The task is to find the strain along [0001] under uniaxial stress at which AlGaO3 (R3c) has a density of 5.115 g/cm³, to within 0.005 g/cm³. The calculations use PBE in Quantum ESPRESSO 7.5. Only -3, -2, -1 and 0 % can be chosen as settings for a run.

We start at -3 % and obtain 5.204 g/cm³.
The value so far is too high. Since stretching a crystal usually lowers its density, the next run uses -1 %, which gives 5.143 g/cm³.
From the last two runs, a straight line suggests -0.1 %. We take the nearest available setting, 0 %, and obtain 5.112 g/cm³.
That is within the tolerance, and the search ends here.